## Determination of the biaxial strain in its plane at which HfSn2SeS5 (single layer) attains a specified mean nearest-neighbour distance

A value of the biaxial strain in its plane is sought for which HfSn2SeS5 (single layer) has a mean nearest-neighbour distance of 2.5745 Å, within 0.0020 Å. The mean nearest-neighbour distance is calculated with PBEsol using VASP 6.6.1. Calculations are available only at the settings -2.4, -1.2, 0, +1.2 and +2.4 %.

A first calculation is made at 0 %, with the result 2.5533 Å. A value that is too low has been obtained up to this point. Given that stretching a crystal usually moves its atoms apart, the next run is made at +1.2 %. The result is 2.5635 Å. A straight line through the last two runs reaches the target at about +2.5 %. The nearest available setting, +2.4 %, gives 2.5736 Å. The result agrees with the target, 2.5745 Å, to within the tolerance. The search is therefore stopped.

In the table below, each run is given in the order in which it was performed.

| strain (%) | mean nearest-neighbour distance (Å) |
|---|---|
| 0 | 2.5533 |
| 1.2 | 2.5635 |
| 2.4 | 2.5736 |